Finding the pressure at which HgO (rock salt) reaches a target change in volume per atom

The goal is a change in volume per atom of -5.22 % for HgO (rock salt), within 0.30 %, by adjusting the pressure. The runs below were done with AM05 in Quantum ESPRESSO. Runs can be set up at 4, 8, 12 and 16 GPa, but not at any setting other than these.

Starting at 16 GPa, the calculation gives -9.27 %. At an end of the range, the first value was too low. There is nothing further out to try, so the search steps inward to 8 GPa, where the value is -5.29 %. That falls within the tolerance around the target, which ends the search.